The task: find, among 11 crystals of space group P4/mmm, a crystal whose minimum direct gap is 0.453 eV within 0.100 eV. We run RPBE in VASP 6.6.1, one candidate at a time. The table shows the mean nearest-neighbour distance of every candidate, taken from earlier calculations.

| candidate | mean nearest-neighbour distance (Å) |
|---|---|
| HfTiSn2O6 | 2.162 |
| ScAlN2 | 2.179 |
| ScInN2 | 2.319 |
| LaYAl2O6 | 2.041 |
| HfAl2PbO6 | 2.012 |
| YScN2 | 2.378 |
| LuScN2 | 2.337 |
| LaLu2YO6 | 2.286 |
| ZrHfSn2O6 | 2.258 |
| ZrHfPb2O6 | 2.269 |
| BaSrHf2O6 | 2.264 |

Earlier results for crystals of space group P4/mmm show that those with a larger mean nearest-neighbour distance mostly have a smaller minimum direct gap. We use this to choose the next candidate.

Starting with BaSrHf2O6, we get 3.979 eV.

Since that is too high, we choose YScN2, with a larger mean nearest-neighbour distance of 2.378 Å, and obtain 0.154 eV.

Fit a straight line to the last two results and the target falls at a mean nearest-neighbour distance of roughly 2.369 Å. We take LuScN2, with 2.337 Å, and get 0.168 eV.

Since that is too low, we choose ScInN2, with a smaller mean nearest-neighbour distance of 2.319 Å, and obtain 0.512 eV.

That is close enough to 0.453 eV. This crystal is the answer, and the search took four runs.